The question addressed here is which of 11 crystals that contain germanium has a band gap of 2.9 eV, within 0.2 eV. The band gap is calculated for one candidate at a time with PBE in GPAW. The atomic positions and cell shapes were taken from earlier relaxations carried out with PBEsol. The candidates and their known values of the mean atomic mass are presented in the following table.

\begin{tabular}{lr}
\hline
candidate & mean atomic mass (u) \\
\hline
SiGeO4 (C222\_1) & 27 \\
MnCo2Ge (Heusler) & 61 \\
MgGeN2 (Pna2\_1) & 31 \\
Si2Ge3SnN8 (Pm) & 36 \\
Hf2SiGeO8 (Immm) & 49 \\
GeSnS2 (R-3m) & 64 \\
Si10Ge5Sn (P1) & 48 \\
ZrTaSiGe (Pmm2) & 93 \\
Zn2GePbO6 (R3) & 51 \\
Li4GeO4 (P-1) & 18 \\
Cs2GeSnCl6 (P4/m) & 67 \\
\hline
\end{tabular}

In crystals that contain germanium, a higher mean atomic mass has usually been associated with a smaller band gap. This observation, limited to crystals that contain germanium, guides the order in which candidates are examined.

The first candidate is Hf2SiGeO8, and its band gap comes out at 1.7 eV.

Since the value falls short of the target, the search turns to a crystal with a lower mean atomic mass, namely Si2Ge3SnN8 (36 u). The result is 2.2 eV.

A straight line through the last two results places the target at a mean atomic mass of about 18 u. Among the remaining candidates, Li4GeO4 comes nearest, with 18 u, and gives 4.1 eV.

This result is too high, so a crystal with a higher mean atomic mass is taken next: MgGeN2, whose mean atomic mass is 31 u. It gives 2.9 eV.

This crystal is therefore the one sought, and the search concludes.